### Tuning the in-plane stress of Si3N4 (P6_3/m) through the biaxial strain in the (10-10) plane

The question addressed by these PBE calculations in SIESTA is at which biaxial strain in the (10-10) plane the in-plane stress of Si3N4 (P6_3/m) equals 4.875 GPa, within a tolerance of 0.900 GPa. Only the settings -2, -1, +1 and +2 % were available for the runs.

The search begins at -1 %, with a result of -4.609 GPa. At this point the result is too low. It is known that more stretching needs more tensile stress. This points the search toward +1 %, where the value is 4.342 GPa. Since this falls within the tolerance, the search is finished.